Searching crystals of three elements for a crystal with a target bulk modulus

This search looks through 10 crystals of three elements for a bulk modulus of 216.39 GPa, within 8.00 GPa. I ran SevenNet-l3i5 calculations in SevenNet for one candidate after another. For each candidate, the mean nearest-neighbour distance from earlier calculations is as follows.

```
candidate         structure  mean nearest-neighbour distance (Å)
SrZrO3     cubic perovskite                               2.2725
Al4CuRu                I422                               2.5640
AlGa4N5                R-3m                               2.1085
ZnSiO3                  R3c                               1.8414
Cd4TeSe3              P-43m                               2.7180
MnCo9Pt2              P-3m1                               2.5132
MgSiP2                I-42d                               2.3382
Cd4Te3Se              P-43m                               2.7778
Ta4CrC5                R-3m                               2.1966
NbAlRu2              P4/mmm                               2.6622
```

To choose among the candidates, I rely on earlier results for crystals of three elements, which show that those with a larger mean nearest-neighbour distance mostly have a lower bulk modulus.

My first calculation was for ZnSiO3. It gave 229.55 GPa. Since the value exceeds the target, I took AlGa4N5, whose mean nearest-neighbour distance is larger at 2.1085 Å. The result was 220.04 GPa. This is the crystal the search was meant to find, and no further candidates need checking.